There are 9 candidates, all crystals that contain indium. The goal is a mean nearest-neighbour distance of 3.10 Å, with a tolerance of 0.04 Å. Calculations use r2SCAN+D3(BJ)-ATM+SOC in the unnamed code, one crystal at a time.

Below, each candidate appears with its known mean atomic mass.

```
candidate           mean atomic mass (u)
Al2GaInN4 (P-6m2)                     37
InSe (P6_3/mmc)                       97
In4Te2SeS (P3m1)                     103
InTe (rock salt)                     121
InSb (zinc blende)                   118
InB5N6 (P3m1)                         21
InS (rock salt)                       73
InAs (zinc blende)                    95
InSe (rock salt)                      97
```

Earlier results for crystals that contain indium show a trend. Those with a higher mean atomic mass mostly have a larger mean nearest-neighbour distance. This guides the choice. Candidate one is InSe (rock salt). Result: 2.92 Å. That is too low. The next candidate has a higher mean atomic mass: In4Te2SeS, at 103 u. It gives 2.71 Å. The result for In4Te2SeS moved away from the target. This goes against the rule of thumb. The mean atomic mass alone does not decide the outcome. The next candidate, InTe, has a higher mean atomic mass of 121 u, since the last result was too low. It gives 3.10 Å. The result matches 3.10 Å. This crystal is the answer.